The question is which of 14 crystals that contain indium has a volume per atom of 26.6 Å³, within 0.7 Å³. The volume per atom is calculated with PBE+D3 in CP2K 2026.2, one candidate at a time.

The table lists the known mean atomic mass for each candidate.

| candidate | mean atomic mass (u) |
|---|---|
| GaInTeSe (P-6m2) | 98 |
| GaInSe2 (R3m) | 86 |
| KInSeO (Pmm2) | 62 |
| Ga3InAs3P (Pm) | 72 |
| AlInC (half-Heusler) | 51 |
| CuInS2 (I-42d) | 61 |
| GaIn5Sb5As (Cm) | 111 |
| In2O3 (R3m) | 56 |
| InAu (CsCl type) | 156 |
| InP (wurtzite) | 73 |
| AlGaIn2O6 (R3) | 42 |
| InAlSb2 (R3m) | 96 |
| MgInAg2 (Heusler) | 89 |
| InAs (zinc blende) | 95 |

To pick the next candidate, it helps that earlier results for crystals that contain indium show the volume per atom mostly rising with the mean atomic mass: a higher mean atomic mass tends to mean a larger volume per atom.

The first candidate is GaIn5Sb5As, and its volume per atom comes out as 33.7 Å³.

Since the result is above the target, I picked GaInSe2, with a lower mean atomic mass of 86 u, and got 27.5 Å³.

To bring the value down, InP is next, as its mean atomic mass is lower (73 u). The result is 26.1 Å³.

Close enough: this is the crystal that was wanted.